Using PBEsol in VASP, we search for the biaxial strain in the (11-20) plane at which the band gap of GaAlP2 (R3m) equals 1.064 eV, give or take 0.020 eV. Calculations are available only at -2.25, -1.5, -0.75 and 0 %, so the answer has to be one of these settings.

Starting at 0 %, we find 1.451 eV. Starting from the end of the range gave a value that was too high. That leaves settings on one side only. With -0.75 % the result is 1.379 eV. We are closer but not there yet. Going further, to -1.5 %, yields 1.246 eV. The linear estimate from the last two runs is about -2.53 %. The nearest setting we can use is -2.25 %, giving 1.077 eV. This lies within the tolerance, so 1.064 eV counts as reached after four runs in total.

The runs described above are listed below in the order in which they were carried out.

```
strain (%)  band gap (eV)
0                   1.451
-0.75               1.379
-1.5                1.246
-2.25               1.077
```